### Finding a target band gap among crystals that contain magnesium

Among 14 crystals that contain magnesium, one is sought with a band gap of 0.621 eV, within 0.100 eV. Since each band gap must be calculated with HSE06 in VASP, the candidates are taken one by one. Structural relaxation was carried out beforehand, with PBEsol. The following table gives the known mean atomic mass of every candidate.

| candidate | mean atomic mass (u) |
|---|---|
| SrMgSe2 (P4/mmm) | 67 |
| Mg3CdO4 (Pm-3m) | 31 |
| MgHg2Te2Se (Imm2) | 127 |
| BaMgHfTiO6 (F-43m) | 48 |
| MgAg2C2O6 (R-3) | 33 |
| MgZnSiO4 (Imma) | 26 |
| Mg2Cd3TeS4 (I-4m2) | 64 |
| NaMgCuTe2 (P-4m2) | 73 |
| MgCd3Te4 (P-43m) | 109 |
| MgScS2I (I-4m2) | 52 |
| MgCdTeSe (P3m1) | 86 |
| Mg2Cd3Hg3O8 (Pm) | 70 |
| MgGeTe3 (Pm) | 96 |
| MgMnTe2 (Cm) | 84 |

In earlier results for crystals that contain magnesium, the mean atomic mass and the band gap mostly move in opposite directions: a higher mean atomic mass goes with a smaller band gap. This is used to select the next candidate.

1. The search opens with Mg2Cd3TeS4. Its band gap is 1.850 eV.
2. Too high. We move to a higher mean atomic mass and take MgGeTe3, whose mean atomic mass is 96 u. The result is 0.554 eV.

The result falls within the tolerance, and the search among the crystals stops here after two runs.